How to tune the Fermi velocity of NiSi2 (fluorite) through the pressure

For NiSi2 (fluorite), we want to find the pressure at which the Fermi velocity comes to 6.26 ×10⁵ m/s, within 0.02 ×10⁵ m/s. We answer this with calculations using PBEsol in Elk 10.4.9. It helps to know from the start that runs are possible only at 0, 3, 6 and 9 GPa and at no setting in between.

We begin at 0 GPa. This first run gives 6.60 ×10⁵ m/s. A value that is too high at an extreme setting narrows the search a good deal: only the settings on one side are left. Following this, we move on to 6 GPa. The calculation gives 6.34 ×10⁵ m/s. The last two runs define a straight line, and that line reaches the target near 7.8 GPa. The closest setting on offer is 9 GPa. It gives 6.25 ×10⁵ m/s. That result lies within the tolerance, and we can stop here. The search took three runs.